Calculations with PBE in VASP are used to find the pressure that gives LuYGaN3 (Imm2) a lattice parameter c of 9.56 Å, with a tolerance of 0.01 Å. Runs are available at 0, 3, 6, 9 and 12 GPa and at no intermediate or further settings.

The first calculation is done at 0 GPa and gives 9.76 Å. Because pressure usually shortens the lattice parameters, a value that is too high indicates which side to search. The next setting was 3 GPa, and the result was 9.70 Å.

Drawing a straight line through the last two points puts the target near 10.0 GPa. The run at 9 GPa, the nearest available setting, gives 9.60 Å. From the last two runs, a linear estimate gives roughly 11.4 GPa. The next run is therefore at 12 GPa, the nearest possible setting, and gives 9.56 Å. This is within the tolerance, so the search ends after four runs.